We want to find, among 10 crystals of space group I-4, one whose elastic constant C44 is 36 GPa to within 4 GPa. Each candidate is calculated in turn with MACE-MPA-0 in MACE.

Earlier calculations already give the mean nearest-neighbour distance of each candidate, as listed in the table below.

```
candidate,mean nearest-neighbour distance (Å)
GaCuBS4,2.051
In5SbP4,2.609
HfSi5N8,1.764
Li2CdSiTe4,2.647
YV2BiO8,1.866
AlAgPbTe4,2.723
SiGe5N8,1.825
BAsO4,1.522
MgHgPb2As4,2.677
Na2GaInS4,2.452
```

To pick candidates, we rely on what earlier results for crystals of space group I-4 show: those with a larger mean nearest-neighbour distance mostly have a lower elastic constant C44. Starting with SiGe5N8, the elastic constant C44 is 130 GPa. The target lies below this value. The next crystal should have a larger mean nearest-neighbour distance, and MgHgPb2As4, at 2.677 Å, is chosen. Its result is 12 GPa. A straight line through the last two results puts the target at a mean nearest-neighbour distance of about 2.504 Å. Of the remaining candidates, Na2GaInS4 comes nearest with 2.452 Å, and it gives 21 GPa. The linear estimate from the last two results is a mean nearest-neighbour distance of about 2.077 Å, so we take GaCuBS4, whose mean nearest-neighbour distance of 2.051 Å is nearest among those left. It gives 33 GPa. This crystal meets the tolerance, and the search closes after four runs.